The task is to find a biaxial strain in the (001) plane for ScN (rock salt). At that biaxial strain in the (001) plane, the density should be 4.27 g/cm³, within 0.01 g/cm³. Calculations with PBEsol in VASP answer this. The settings at which a calculation may be performed are restricted to 0, +0.8, +1.6 and +2.4 %.

The first result is 4.38 g/cm³. It comes from the run at 0 %. So far the result was too high. It is known that stretching a crystal usually lowers its density. That pointed to +0.8 % as the next setting. The run gave 4.33 g/cm³. A linear estimate from the last two runs points to about +1.76 %. The run at +1.6 % is the nearest possible. Its value is 4.27 g/cm³. The target is met within the tolerance. That ends the search after three runs.